At what biaxial strain in the (001) plane does the strain normal to the plane of AlGa3O6 (Cm) reach -1.46 %, to within 0.20 %? We answer this with calculations using PET-OMat-S in UPET. The runs are restricted to -3, -1.5, +1.5 and +3 %, and no other settings can be used.

Starting at -3 %, we obtain 1.98 %. At this stage the value is too high. We know that a crystal that is stretched in a plane usually gets thinner across it, so we move to -1.5 % and obtain 0.91 %. A linear estimate from the last two runs puts the target at about +1.8 %. The nearest setting we can use is +1.5 %, giving -0.73 %. From a straight line through the two most recent points, the target lies near +2.8 %. At +3 %, the nearest available setting, the result is -1.39 %. This result is close enough to the target, so no further runs are needed.

The following table gathers the runs described above, listed in the order they were done.

<table>
<tr><th>strain (%)</th><th>normal strain (%)</th></tr>
<tr><td>-3</td><td>1.98</td></tr>
<tr><td>-1.5</td><td>0.91</td></tr>
<tr><td>1.5</td><td>-0.73</td></tr>
<tr><td>3</td><td>-1.39</td></tr>
</table>